The search covers 16 crystals that contain arsenic and seeks a mean nearest-neighbour distance of 2.3656 Å, within 0.0200 Å. The mean nearest-neighbour distance of each candidate is calculated separately with PET-MAD-S 1.6+D3(BJ) in UPET. Each candidate's mean atomic mass is known in advance and appears in the following table.

| candidate | structure | mean atomic mass (u) |
|---|---|---|
| AlIn2Sb2As | P3m1 | 96 |
| Al3SbAs2 | Imm2 | 59 |
| Ga6Cu2AsP3Te4 | Fmm2 | 76 |
| Al2B3As4P | Cm | 42 |
| SbAsS3 | Pmn2_1 | 59 |
| AsI3 | R-3 | 114 |
| AsPI4N2 | Cm | 80 |
| Al4As3P | P-43m | 45 |
| Al2In2As3P | Cm | 67 |
| NaAsF4 | R-3m | 29 |
| Al2In2AsN3 | Cm | 50 |
| In2AsP | R3m | 84 |
| Bi4AsTe4Cl | C2/m | 146 |
| Al4GaAsP4 | R3m | 38 |
| In3SbAsP | Imm2 | 95 |
| GaIn6As7 | R3m | 92 |

Earlier results for crystals that contain arsenic show that those with a higher mean atomic mass mostly have a larger mean nearest-neighbour distance. This guides the choice of candidates.

For In2AsP, the first candidate, the calculation gives 2.5656 Å. Too high a value calls for a lower mean atomic mass, so Al3SbAs2 (59 u) follows. It gives 2.4847 Å. Because the result is too high, Al4As3P is calculated next. Its mean atomic mass of 45 u is lower, and it yields 2.4076 Å. From a linear estimate, the target corresponds to a mean atomic mass of about 37 u. The search continues with Al4GaAsP4, whose mean atomic mass of 38 u is nearest, and obtains 2.3643 Å. The crystal therefore meets the requirement, and no further candidate is examined.